# Searching among crystals that contain gold for a target density

The search covers 10 crystals that contain gold, of which one with a density of 6.8 g/cm³, to within 0.2 g/cm³, is required. Each candidate is calculated individually with PBEsol in the unnamed code. For each candidate, the mean atomic mass is already available and is listed below.

| candidate | structure | mean atomic mass (u) |
|---|---|---|
| Ag5AuSn2 | Pm | 121.7 |
| In3Au12Sb | Fmm2 | 176.9 |
| CuAuPd2Sn | P3m1 | 118.4 |
| Al2AgAu | P-1 | 89.7 |
| CuAuSn2 | P-6m2 | 124.5 |
| In2AgAuO4 | P-6m2 | 74.8 |
| ZnAu2SiSe2S2 | C2 | 88.7 |
| Cd4AuPd3Pb4 | C222 | 149.6 |
| InCu2Au | P4/mmm | 109.7 |
| K4AuPd3Pb4 | C222 | 125.1 |

Previous results for crystals that contain gold indicate that the density is mostly higher where the mean atomic mass is higher. This relation informs the selection.

For In3Au12Sb, the first candidate, the calculation yields 16.2 g/cm³. To lower the result, the search moves to a lower mean atomic mass, selecting ZnAu2SiSe2S2 (88.7 u). The value obtained is 6.8 g/cm³. The result matches the target of 6.8 g/cm³, so this crystal is the one sought.